We look for a crystal among 14 crystals that contain germanium with a minimum direct gap of 0.767 eV. A deviation of up to 0.100 eV is accepted. Each candidate is calculated separately with ABINIT at the G0W0@PBE level. The crystal structures were relaxed beforehand with PBEsol. The mean atomic mass is already known for every candidate. It is listed below.

| candidate | structure | mean atomic mass (u) |
|---|---|---|
| Si3Ge | P3m1 | 39.22 |
| SiGeO4 | Cmmm | 27.45 |
| GeO2 | P4_2/mnm | 34.88 |
| Mg2Ge | antifluorite | 40.41 |
| SiGe2 | P3m1 | 57.78 |
| SiGeS4 | I-4 | 38.16 |
| RbGeI2Br | Cm | 98.36 |
| RbGeI3 | R3m | 107.76 |
| TiGeO4 | P-4m2 | 30.75 |
| RbGeI3 | cubic perovskite | 107.76 |
| TiGeO4 | Cmmm | 30.75 |
| ZrGeO4 | Cmmm | 37.98 |
| SiGe | wurtzite | 50.36 |
| CaMgGe | half-Heusler | 45.67 |

Among crystals that contain germanium, a higher mean atomic mass mostly goes with a smaller minimum direct gap. This comes from earlier results. It helps us pick the next candidate.

The first candidate is ZrGeO4. Its minimum direct gap comes out as 2.821 eV. Too high. We move to a higher mean atomic mass and try RbGeI2Br (98.36 u). The result is 1.329 eV. Since the value is too high, we look for a higher mean atomic mass. RbGeI3 (R3m) has 107.76 u. It gives 0.698 eV. This is the crystal the search was after. It took three runs to find it.